Question: which of 12 crystals that contain aluminium has a formation energy of -0.8522 eV/atom, within 0.0900 eV/atom? The formation energy is calculated one candidate at a time with revPBE in GPAW. The table lists the volume per atom of each candidate, taken from earlier calculations.

```
candidate	structure	volume per atom (Å³)
AlGaInN3	Imm2	10.643
Al2Pt	CdI2 type	15.950
Ti6AlSiC4	P-6m2	12.608
AlNi	Amm2	12.686
AlBiSb2	P-4m2	37.557
LuAlGa2O6	R3	10.828
AlBiAsP	Pmm2	28.620
Al8As7P	Cm	23.608
AlCu2Ag	F-43m	14.517
YAl2GaO6	R3	10.596
ScAlGa2O6	R3	10.426
Al2Mo	I4/mmm	15.663
```

Earlier results for crystals that contain aluminium show that those with a larger volume per atom mostly have a higher formation energy. This guides the choice of the next candidate. First candidate: LuAlGa2O6, formation energy -2.2982 eV/atom. Below target. Next is Al8As7P, with a larger volume per atom of 23.608 Å³: -0.5105 eV/atom. Too high. Al2Pt, whose volume per atom is 15.950 Å³, is smaller in volume per atom and gives -0.5349 eV/atom. The result is too high. Moving to a smaller volume per atom, AlNi at 12.686 Å³ gives -0.4534 eV/atom. AlNi does not follow the trend in volume per atom and moves away from the target. Proceeding with the remaining candidates. To bring the value down, Ti6AlSiC4 is chosen for its smaller volume per atom (12.608 Å³). Result: -0.8333 eV/atom. That is within the tolerance around the target of -0.8522 eV/atom, so this crystal is the answer. The search took five runs.